# Finding the biaxial strain in the (010) plane at which W2MoO9 (Cmmm) reaches a target volume per atom

For W2MoO9 (Cmmm), we look for the biaxial strain in the (010) plane that gives a volume per atom of 15.25 Å³ within 0.08 Å³. Each run is a calculation with PET-OMat-S in UPET. Calculations can be carried out only at the following settings: -4.5, -3, -1.5 and 0 %.

A first calculation is made at 0 %. The result is 15.50 Å³.

Because the current value is too high and stretching a crystal usually gives it more volume, the setting is moved accordingly. The run at -3 % gives 14.72 Å³.

The last two runs suggest, by a linear estimate, a setting of about -1.0 %. The closest one available is -1.5 %, and it yields 15.11 Å³.

No available setting meets the tolerance. The target of 15.25 Å³ falls between the results for the neighbouring settings -1.5 % and 0 %, and the closest result is that of -1.5 %, namely 15.11 Å³. Linear interpolation between the two places the target at about -1.0 %.